We look for the strain along [100] under uniaxial stress at which CsPbBr2Cl (P4/mmm) has a minimum direct gap of 1.521 eV. A deviation of up to 0.020 eV is accepted. The calculations use PBE in Quantum ESPRESSO 7.5. Calculations are available only at -4.5, -3, -1.5 and 0 %.

At 0 %, the first run gives 1.702 eV. With the starting setting at the edge of what is available and its result above the target, the search can only proceed in one direction. It moves to -3 %, where the calculation returns 1.513 eV.

The result falls inside the tolerance. The search is complete. Between the runs, the value would be exactly 1.521 eV at about -2.87 %, by interpolation.